The aim is to determine the pressure for which AlIr (CsCl type) attains an elastic constant C12 of 216.4 GPa, within a tolerance of 2.0 GPa. The calculations are carried out in Quantum ESPRESSO with PBEsol. Calculations are available only at the following settings: 0, 2.5, 5 and 10 GPa.

A first calculation at 10 GPa returns 243.5 GPa. At the extreme setting used first, the value was too high. This leaves only the settings on one side to be tried. The run at 5 GPa gives 226.1 GPa.

A linear estimate based on the last two results places the target near 2.2 GPa. The closest setting that can be used is 2.5 GPa, and it yields 217.2 GPa. With this result inside the tolerance, the search is complete after three runs.